**A crystal with the wanted electron affinity among films that contain oxygen**

Goal: among 16 films that contain oxygen, find one with an electron affinity of 4.276 eV (tolerance 0.100 eV). Each candidate is calculated separately in GPAW at the PW91 level. Geometries come from an earlier relaxation with PBEsol.

Listed here: band gap for every candidate, taken from earlier calculations.

| candidate | crystal structure | film | band gap (eV) |
|---|---|---|---|
| MnWO4(001) | P2/c | 7.5 Å | 0.68 |
| In2O3(0001) | R-3c | 9.7 Å | 1.47 |
| TiO2(001) | – | 9 Å, O at the surface | 2.67 |
| BeO(11-20) | wurtzite | 10.8 Å | 6.04 |
| GaInO3(0001) | R-3 | 18.8 Å | 1.77 |
| MgZnO2(010) | – | 11 Å, Mg at the surface | 1.74 |
| InCuO2(11-20) | R3m | 3.4 Å | 0.86 |
| ZnO(001) | rock salt | 10.7 Å | 0.85 |
| MgO(10-10) | wurtzite | 14.3 Å | 2.96 |
| HfWO4(100) | P2_1 | 9.8 Å | 0.32 |
| SiO2(0001) | P3_221 | 16.4 Å | 3.90 |
| ZrTiO4(001) | P2/c | 12.7 Å | 2.27 |
| SnO2(100) | P4_2/mnm | 11.9 Å | 1.52 |
| MnO2(001) | rutile | 5.7 Å | 0.17 |
| Be3Te2O(110) | – | 12 Å, O at the surface | 0.68 |
| LiNbO3(0001) | R-3 | 18.9 Å | 3.82 |

Guide for the choice: in earlier results for films that contain oxygen, a larger band gap mostly comes with a smaller electron affinity.

For BeO(11-20), taken first, the electron affinity is 1.347 eV. The result lies below the target. The next candidate therefore has a smaller band gap: ZrTiO4(001), at 2.27 eV, which gives 3.862 eV. On a linear estimate, the required band gap is about 1.65 eV. The nearest remaining crystal, MgZnO2(010) with 1.74 eV, gives 3.520 eV. MgZnO2(010) does not fit the trend and moves the value away from the target. The band gap cannot be the whole story. To bring the value up, MnWO4(001) is chosen (band gap 0.68 eV, smaller). Result: 4.527 eV. The last two results, joined by a straight line, point to a band gap of about 0.94 eV. Taking InCuO2(11-20), at 0.86 eV, gives 4.166 eV. The result is below target. Next comes ZnO(001), whose band gap is smaller at 0.85 eV, and it gives 4.290 eV. It meets the target of 4.276 eV. This is the crystal sought.